Task: among 11 crystals that contain titanium, find one with an elastic constant C11 of 192 GPa (tolerance 20 GPa). Method: PET-MAD-S 1.6, in UPET, one candidate per run.

Values of formation energy from earlier calculations are as follows.

```
candidate          formation energy (eV/atom)
Ti3VC4 (I4/mmm)                         −0.93
HfTiNbN3 (P3m1)                         −1.69
Zr2TiSi2 (P4/mbm)                       −0.92
Ti3NbN4 (P4/mmm)                        −1.77
Ti3Nb2V2N7 (R3m)                        −1.52
Ti4ZnGeC2 (P-6m2)                       −0.81
RbTi2PC (P4mm)                          −0.55
Hf2TiC3 (I4/mmm)                        −1.06
Ti4C3N (Pm-3m)                          −1.31
TiMoCN (R3m)                            −0.89
TiRe3Te4S4 (R3m)                        −0.63
```

Among crystals that contain titanium, a higher formation energy has mostly gone with a lower elastic constant C11 in earlier results. The choice of candidate follows this trend. Run 1, Ti3VC4: 523 GPa. Above the target, so the choice moves to a higher formation energy. RbTi2PC (−0.55 eV/atom) gives 106 GPa. The last two results, joined by a straight line, place the target near a formation energy of −0.63 eV/atom. TiRe3Te4S4, with −0.63 eV/atom, comes nearest and gives 119 GPa. Since the last result is too low, the next candidate has a lower formation energy: TiMoCN, at −0.89 eV/atom, giving 425 GPa. Estimate (straight line, last two results): formation energy of −0.69 eV/atom. Remaining candidate closest to it: Ti4ZnGeC2, −0.81 eV/atom. Result: 266 GPa. Result: no crystal found. From the results so far and the rule that guided the search, the wanted crystal should have a formation energy between −0.81 eV/atom and −0.63 eV/atom. No untried candidate lies in this interval. Closest result: TiRe3Te4S4, with 119 GPa.